## Search among crystals of four elements for a given maximum zone-centre phonon frequency without LO shift

Among 14 crystals of four elements, we look for one with a maximum zone-centre phonon frequency without LO shift of 187.8 cm⁻¹, to within 20.0 cm⁻¹. Candidates are calculated one after another with SevenNet-l3i5 in SevenNet. The following table lists the volume per atom of each candidate, known from earlier calculations.

\begin{tabular}{lrr}
\hline
candidate & structure & volume per atom (Å³) \\
\hline
Lu2ZrS2N2 & P-6m2 & 18.15 \\
La2AlBiO6 & R-3 & 14.11 \\
Zn2Cd2TeSe3 & Pmm2 & 28.08 \\
Al2GaInO6 & P-3m1 & 10.57 \\
SrTiAl2O6 & P4/mmm & 10.00 \\
CuAg2PtSn2 & Immm & 19.35 \\
In2Pd3PCl & R3m & 19.35 \\
Nb4TlO5F & P4/mmm & 14.01 \\
Be2Hg2SeS3 & P3m1 & 21.05 \\
TaNbCrC3 & I4mm & 10.69 \\
Al2GaBAs4 & Cm & 21.09 \\
Ti4TaAlGa4 & C2/m & 15.98 \\
Ba2PbBiS6 & C2/m & 27.99 \\
CoNi2RuB4 & Pm & 8.58 \\
\hline
\end{tabular}

Among crystals of four elements, a larger volume per atom has mostly gone with a lower maximum zone-centre phonon frequency without LO shift in earlier results. The search uses this as a guide.

The search begins with In2Pd3PCl, which gives 388.1 cm⁻¹. To lower the result, Ba2PbBiS6 is taken next, with a larger volume per atom of 27.99 Å³. It gives 254.5 cm⁻¹. Too high, so a larger volume per atom is chosen: Zn2Cd2TeSe3, at 28.08 Å³. Result: 193.1 cm⁻¹. This crystal meets the target 187.8 cm⁻¹ within the tolerance, so it is the one sought. The search ends after three runs.